Finding among films with (110) faces a crystal with a given electron affinity

This search looks among 10 films with (110) faces for one whose electron affinity equals 3.205 eV, within 0.070 eV. Candidates are calculated one after the other with PBE in GPAW 26.7.0. Before these calculations, the structures had been relaxed with a different method, PBEsol. The table below lists the band gap of each candidate, taken from earlier calculations.

```
candidate        crystal structure                     film  band gap (eV)
Mg2Si3GeN6(110)                  –  10 Å, Ge at the surface            2.2
B3AsP2(110)                      –  10 Å, As at the surface            0.5
ZnSnP2(110)                  I-42d                    6.0 Å            0.2
LiAgTe(110)           half-Heusler                   11.5 Å            1.2
PbTe(110)                rock salt                   13.7 Å            0.8
AlGaInAs3(110)              C222_1                   16.5 Å            0.4
HfSnS4(110)                   Imma                    7.7 Å            0.9
NaCl(110)                rock salt                    9.9 Å            4.3
AlCuSe2(110)                 I-42d                    5.9 Å            0.7
SnSe(110)                rock salt                    4.2 Å            1.2
```

The choice of candidates is guided by earlier results for films with (110) faces: there, a larger band gap mostly comes with a smaller electron affinity.

The first calculation is for AlGaInAs3(110). Its electron affinity comes out as 4.205 eV. The last result exceeds the target, so LiAgTe(110) is calculated next, with a larger band gap of 1.2 eV. It gives 3.139 eV. With this result inside the tolerance, the crystal is identified, and the workflow stops after two runs.